Question: what biaxial strain in the (0001) plane gives WMoSeS3 (P3m1) a density of 7.259 g/cm³, within 0.020 g/cm³? Runs at several settings with PET-OMAD-S+D3(BJ) in UPET 0.3.1 answer it. The calculations are limited to -1.6, -0.8, 0, +0.8 and +1.6 %, and no other settings are possible.

Run 1 is at 0 %. It gives 7.433 g/cm³. The value so far is too high. Since stretching a crystal usually lowers its density, the next setting should lie on the side that corrects this, so the next run uses +1.6 %. It gives 7.252 g/cm³. With this, the target 7.259 g/cm³ is met within the tolerance. The search is complete.